The target is a volume per atom of 16.48 Å³ (within 0.02 Å³) for ScGa3 (Cu3Au type). Calculations with PBEsol in VASP 6.6.1 locate the required biaxial strain in the (111) plane. We considered exclusively the values -2.25, -1.5, -0.75 and 0 %.

Initially, at -2.25 %, the value is 16.17 Å³. Physical reasoning sets the next step: stretching a crystal usually gives it more volume. As the value is too low, the search continues at -1.5 % and obtains 16.33 Å³. Next comes -0.75 %, the setting closest to the linear estimate of about -0.80 %. It gives 16.47 Å³. This lies within the tolerance of the target, so the search ends after three runs.